The task here is to find the strain along [010] under uniaxial stress at which GeSnO4 (Cmmm) has a maximum zone-centre phonon frequency without LO shift of 803.6 cm⁻¹, allowing 2.0 cm⁻¹ either way. The calculations use PET-MAD-S 1.6 in UPET. For this question, I am limited to -1.5, -0.75, 0, +0.75 and +1.5 %.

I begin at +0.75 %, which gives 794.2 cm⁻¹. The value so far is too low, but I do not yet know which way to go. A second run at +1.5 % gives 786.8 cm⁻¹. If I draw a straight line through the last two results, it meets the target near -0.20 %. I run the closest available setting, 0 %, and obtain 803.2 cm⁻¹. This result lies within the tolerance of the target value, so no further run is needed.